Starting from 11 zinc-doped crystals, candidates were calculated one by one with PET-OMat-S+D3(BJ) in UPET to find one with a substitution energy of 2.40 eV, within 0.10 eV.

For each candidate, the distance to the site's neighbours from earlier calculations is given here.

| candidate | crystal structure | defect | mean distance to neighbours (Å) |
|---|---|---|---|
| AlGa2InAs4 | R3m | Zn-doped, cell of 48 atoms | 2.465 |
| AlGa5As6 | P3m1 | Zn-doped, cell of 36 atoms | 2.439 |
| Ga5InAs6 | P3m1 | Zn-doped, cell of 48 atoms | 2.443 |
| In3AsP2 | P3m1 | Zn-doped, cell of 24 atoms | 2.424 |
| Li7TaO6 | R3 | Zn-doped, cell of 28 atoms | 2.008 |
| GaAlP2 | P-4m2 | Zn-doped, cell of 32 atoms | 2.355 |
| Cu3AgI4 | P-43m | Zn-doped, cell of 32 atoms | 2.647 |
| Mn4Al11 | P-1 | Zn-doped, cell of 30 atoms | 2.693 |
| LiAlO2 | P4_12_12 | Zn-doped, cell of 32 atoms | 2.029 |
| GaInSeS | R3m | Zn-doped, cell of 28 atoms | 2.450 |
| Ga4TeSe3 | P3m1 | Zn-doped, cell of 32 atoms | 2.460 |

Earlier results for zinc-doped crystals showed that those with a larger distance to the site's neighbours mostly had a lower substitution energy. This guided the choice of candidates.

The first candidate was Zn-doped Ga5InAs6, with a substitution energy of 0.40 eV. The value fell short of the target, so the search moved to a smaller distance to the site's neighbours, taking Zn-doped LiAlO2 (2.029 Å). It gave 3.79 eV. To bring the value down, a larger distance to the site's neighbours was needed. Zn-doped GaAlP2, with a distance to the site's neighbours of 2.355 Å, came next and gave 0.78 eV. No crystal was found. Over three runs, the computed values, together with the search rule, narrowed the expected distance to the site's neighbours to the range from 2.029 Å to 2.355 Å. No untried candidate lay in this range. The closest computed value was 3.79 eV, for Zn-doped LiAlO2.